## A search over share of O replaced by S for the wanted mean nearest-neighbour distance of AlCuO2 (R-3m)

Which share of O replaced by S brings the mean nearest-neighbour distance of AlCuO2 (R-3m) to 1.979 Å? We accept anything within 0.020 Å. To find out, we run PBEsol in the unnamed plane-wave code. There are runs at 0, 25, 50, 75 and 100 %. Those are the only settings we can use.

We start at 100 %. The result is 2.190 Å. With the extreme setting yielding an excessive value in the first run, the remaining candidates all lie on a single side. The subsequent calculation at 75 % returns 2.084 Å.

The last two runs define a straight line. That line reaches the target around 50 %. So we go to 50 %, which gives 2.024 Å. A linear estimate from the last two points puts the target near 31 %. We run at 25 %, the closest available setting. That gives 1.946 Å. So no available setting meets the target of 1.979 Å. The neighbours 25 % and 50 % bracket it. Both results miss the tolerance. The nearer one is 25 %, giving 1.946 Å. A linear estimate puts the target at about 36 %.